Setting the volume per atom of CdSe (zinc blende) by pressure

This memo records a search for the pressure at which CdSe (zinc blende) has a volume per atom of 26.86 Å³, within 0.10 Å³, using PBEsol in Quantum ESPRESSO 7.5. Runs are available only at the following settings: 0, 1.5, 3 and 4.5 GPa.

At 1.5 GPa, the first result is 27.50 Å³.

Status: too high. Because pressure lowers the volume per atom, the search moves to 3 GPa, which yields 26.82 Å³.

This satisfies the tolerance, so no further runs are needed. Total: two runs.